### A search among crystals of three elements for a chosen volume per atom

To find a crystal among 13 crystals of three elements with a volume per atom of 11.44 Å³, within 0.70 Å³, the candidates were calculated one by one with PBEsol, using VASP 6.6.1. Each candidate's mean atomic mass was available in advance and is shown in the table below.

```
candidate  structure  mean atomic mass (u)
SrMg2Tl       P4/mmm                 85.15
SrPbS2          R-3m                 89.73
Zn2Re2O7       Fd-3m                 55.92
LuY2Cd3        P-3m1                115.00
TaNiSi2         Pmm2                 73.95
Ca2PI           P3m1                 59.51
Nb2GeO6        P-3m1                 39.38
Pb3SeS2         Immm                127.45
WMoGe2          P2_1                106.26
Fe2NiS4       spinel                 42.66
Pt2SiGe         Pmma                122.72
Zn6Te5Se          Cm                 92.44
Fe2SO           R-3m                 39.94
```

The choice was guided by earlier results for crystals of three elements, in which a higher mean atomic mass mostly went with a larger volume per atom.

The calculation for Pb3SeS2, the first candidate, gave 26.61 Å³. To bring the value down, the search moved to a lower mean atomic mass: Ca2PI, with 59.51 u, gave 31.79 Å³. The result for Ca2PI moved away from the target, against the rule of thumb, which showed that the mean atomic mass was not all that mattered. The search was continued. To bring the value down, the search moved to a lower mean atomic mass: Nb2GeO6, with 39.38 u, gave 10.62 Å³. The last two results, joined by a straight line, pointed to a mean atomic mass of about 40.16 u. The nearest remaining candidate, Fe2SO with 39.94 u, gave 11.40 Å³. This crystal therefore matched the target of 11.44 Å³, and the search was complete after four runs.